### Search over biaxial strain in the (0001) plane for a target band gap in NiCl2 (R-3m)

This search fixes the biaxial strain in the (0001) plane for which NiCl2 (R-3m) reaches a band gap of 0.762 eV, give or take 0.005 eV. Calculations: rev-vdW-DF2, VASP 6.6.1. The only settings we can calculate are -2, -1, 0, +1 and +2 %.

The run at 0 % gives 0.815 eV. That is too high, and one run does not show which way to go. A second run at -1 % gives 0.802 eV. We continue in the same direction, to -2 %, since the last step falls short. Result: 0.762 eV. That is within the tolerance. The search takes three runs in total.